**Screening films with (11-20) faces that contain selenium by ionisation energy**

Calculations with PBEsol in GPAW 26.7.0 are used to find which of 11 films with (11-20) faces that contain selenium has an ionisation energy of 6.0 eV, within 0.1 eV. They are made for one candidate at a time. The table below lists the mean nearest-neighbour distance of each candidate, as known from earlier calculations.

```
candidate        crystal structure   film  mean nearest-neighbour distance (Å)
Ge2TeSe(11-20)                 R3m  6.1 Å                                 2.56
CdHgTeSe(11-20)                R3m  8.9 Å                                 2.65
MgZnSe2(11-20)                P3m1  6.1 Å                                 2.43
MgGeSe3(11-20)                 R3c  9.9 Å                                 2.44
ZnCdSe2(11-20)                P3m1  8.3 Å                                 2.45
ScInSe3(11-20)            P6_3/mmc  6.5 Å                                 2.56
GaCuSeS(11-20)                P3m1  7.7 Å                                 2.32
Zn3SeS2(11-20)                P3m1  7.7 Å                                 2.29
Hg2SeS(11-20)                 P3m1  4.3 Å                                 2.48
Zn2TeSe(11-20)                P3m1  4.1 Å                                 2.42
Sn2TeSe(11-20)                R-3m  4.3 Å                                 2.79
```

Within films with (11-20) faces that contain selenium, earlier results show a larger mean nearest-neighbour distance mostly paired with a lower ionisation energy, and this is what guides the choice here.

The first candidate is ScInSe3(11-20), whose ionisation energy comes out as 5.2 eV. The value falls short, so we pick GaCuSeS(11-20), whose mean nearest-neighbour distance is smaller at 2.32 Å. It yields 5.2 eV. The result lies below the target. We therefore turn to a crystal with a smaller mean nearest-neighbour distance, namely Zn3SeS2(11-20) (2.29 Å), and obtain 5.9 eV. This crystal satisfies the search, which ends here after three runs.